Among 14 crystals of three elements, one with a Young's modulus of 156 GPa is wanted, to within 10 GPa. The Young's modulus is obtained for each candidate in turn with PET-OMAD-S+D3(BJ), using UPET 0.3.1.

The following table lists the volume per atom of the candidates, drawn from calculations carried out earlier.

```
candidate              volume per atom (Å³)
HfRhAs (half-Heusler)                 17.64
Al2SeS (P-6m2)                        21.84
Si5PbN8 (Pm)                          11.17
AlGa2P3 (I-4m2)                       19.69
AlGa2N3 (I-4m2)                       10.89
Zr2SiN4 (I-42d)                       12.20
Hf3Ge3N8 (R-3m)                       11.41
Sc3AlN4 (Pm-3m)                       10.31
ScGaN2 (R-3m)                         10.05
Ga3In2P5 (R3m)                        21.58
Al4Se3S (P3m1)                        22.53
Al3AsP2 (Imm2)                        20.67
Cd4Te3Se (Pmm2)                       31.44
ZnIn2Se4 (Aem2)                       25.11
```

Previous work on crystals of three elements shows that a larger volume per atom usually goes with a lower Young's modulus. Within crystals of three elements, this serves as a guide when choosing which candidate to calculate.

The first calculation, for Cd4Te3Se, yields 35 GPa. Too low, so the search moves to a smaller volume per atom. ZnIn2Se4, at 25.11 Å³, yields 55 GPa. The value is too low. A crystal with a smaller volume per atom is taken next, AlGa2P3 (19.69 Å³), and gives 112 GPa. The last two results, taken on a straight line, point to a volume per atom of about 15.51 Å³. Of those still untried, HfRhAs (17.64 Å³) lies closest, and it gives 160 GPa. This is the crystal sought, as its value is close enough to 156 GPa.